The question is which of 14 palladium-doped crystals has a change in volume per atom of -0.33 %, within 0.07 %. We calculate the change in volume per atom with EAM in LAMMPS, one candidate at a time.

Below are the values of distance to the site's neighbours for all candidates, as obtained in earlier calculations.

```
candidate  crystal structure                      defect  mean distance to neighbours (Å)
CoCu               NiAs type  Pd-doped, cell of 36 atoms                           2.5561
AlPt3             Cu3Au type  Pd-doped, cell of 32 atoms                           2.7719
Ag3Au               P6_3/mmc  Pd-doped, cell of 24 atoms                           2.8677
Ag3Pt             Cu3Au type  Pd-doped, cell of 32 atoms                           2.8307
CuPt7                  Fm-3m  Pd-doped, cell of 32 atoms                           2.7401
Ti                       hcp  Pd-doped, cell of 36 atoms                           2.9215
NiCu                  P4/mmm  Pd-doped, cell of 32 atoms                           2.5675
PtMo3                  Pm-3n  Pd-doped, cell of 32 atoms                           2.8251
FeNi                    R-3m  Pd-doped, cell of 32 atoms                           2.5627
Al3Ag                   Cmmm  Pd-doped, cell of 32 atoms                           2.8430
Ag5Au                  P-3m1  Pd-doped, cell of 24 atoms                           2.8663
CuPt                    R-3m  Pd-doped, cell of 32 atoms                           2.6369
TiPt3               P6_3/mmc  Pd-doped, cell of 32 atoms                           2.8051
TaCo2            cubic Laves  Pd-doped, cell of 24 atoms                           2.4667
```

We let earlier results guide the search. For palladium-doped crystals, those with a larger distance to the site's neighbours have mostly shown a smaller change in volume per atom.

The search begins with Pd-doped CoCu, with a change in volume per atom of 0.91 %.

Too high. We therefore moved to a larger distance to the site's neighbours and took Pd-doped AlPt3, with 2.7719 Å. It yields -0.08 %.

The last two results define a straight line that reaches the target at a distance to the site's neighbours of about 2.8264 Å. Among those left, Pd-doped PtMo3 is closest (2.8251 Å), and its result is 0.11 %.

For Pd-doped PtMo3 the value went the wrong way, which shows that the distance to the site's neighbours alone does not decide the outcome. Since the value is too high, we picked Pd-doped Ti, which has a larger distance to the site's neighbours of 2.9215 Å. The result is -0.32 %.

This crystal meets the target within the tolerance, so no further candidates were needed after four runs.